We seek, among 10 crystals of space group I-4, a crystal whose band gap equals 2.484 eV to within 0.100 eV, calculating the band gap of each candidate in turn with VASP using PBEsol. The table below lists the volume per atom of each candidate, taken from earlier calculations.

```
candidate,volume per atom (Å³)
Au2SnPbTe4,35.063
ZrHfGeSnO8,10.830
LiIn2AgTe4,32.665
LiGa2CuTe4,27.857
SrHfTiPbO6,12.727
Cu4SiSnO8,12.091
BaCdW2O8,14.473
Zr2TiGeO8,10.515
MgCu2SnS4,20.230
AlPSe4,25.437
```

Earlier results for crystals of space group I-4 point to a common trend: where the volume per atom is larger, the band gap is mostly smaller. This relation guided the choice of candidates.

The search starts with LiIn2AgTe4, for which the calculation gives 0.805 eV.

Because the last value is too low, MgCu2SnS4 is chosen next for its smaller volume per atom of 20.230 Å³, yielding 0.336 eV.

Against expectation, MgCu2SnS4 takes the search further from the target, showing that the volume per atom does not account for everything. Since the target is undershot, the next candidate is Zr2TiGeO8, whose volume per atom is smaller at 10.515 Å³, and it returns 3.169 eV.

The linear estimate points to a volume per atom of about 12.864 Å³, and among the crystals still available SrHfTiPbO6, at 12.727 Å³, lies closest. It gives 2.516 eV.

This value matches the target of 2.484 eV within the tolerance, so this crystal is the one sought.